The aim is to find the biaxial strain in the (001) plane at which the mean nearest-neighbour distance of Zr2HfTiO8 (I-42m) comes to 1.980 Å, within 0.001 Å, using r2SCAN calculations in the unnamed plane-wave code. Calculations can be carried out only at the following settings: 0, +0.75, +1.5 and +2.25 %.

The first run, at +1.5 %, gives 1.993 Å. Because stretching a crystal usually moves its atoms apart, a value that is too high indicates which side to search next. The choice is +0.75 %, giving 1.987 Å. From a linear estimate through the last two runs, the target lies near -0.13 %. The run at 0 %, the closest available, gives 1.980 Å. That result lies within the tolerance, so the search stops here after three runs.